Target: a mean nearest-neighbour distance of 2.4671 Å for Al4Ni3Pt (Cmmm), within 0.0020 Å. Setting: thickness of a film with (100) faces. Method: PBEsol in VASP. The available settings are limited to 5.8, 8.7, 11.6 and 14.6 Å.

We start at 8.7 Å, which gives 2.4622 Å. The result falls short of the target. To see which way to go, a second run at 5.8 Å follows, giving 2.4165 Å.

Since the last step made things worse, we switch to 11.6 Å, on the opposite side. The result is 2.4663 Å. Close enough to 2.4671 Å, so no further runs are needed.

Below is a summary of all runs, in the same order in which they were carried out.

| thickness (Å) | mean nearest-neighbour distance (Å) |
|---|---|
| 8.7 | 2.4622 |
| 5.8 | 2.4165 |
| 11.6 | 2.4663 |